# Biaxial strain in the (001) plane as a control on the volume per atom of YGaH2O4 (Pm)

Using PBE in VASP 6.6.1, we look for the biaxial strain in the (001) plane that brings the volume per atom of YGaH2O4 (Pm) to 9.63 Å³, allowing a tolerance of 0.02 Å³. Calculations are available only at the following settings: -3, -2, -1 and 0 %.

We begin at 0 %, where the calculation yields 9.97 Å³.

The current value is too high, and the physics offers a clear guide here: stretching a crystal usually gives it more volume. Following this, the search turns to -1 %, where the value is 9.86 Å³.

From a linear estimate based on the last two runs, the target should lie near -3.1 %. A run at the nearest available setting, -3 %, gives 9.63 Å³.

The value falls within the tolerance, and the search stops here, having used three runs.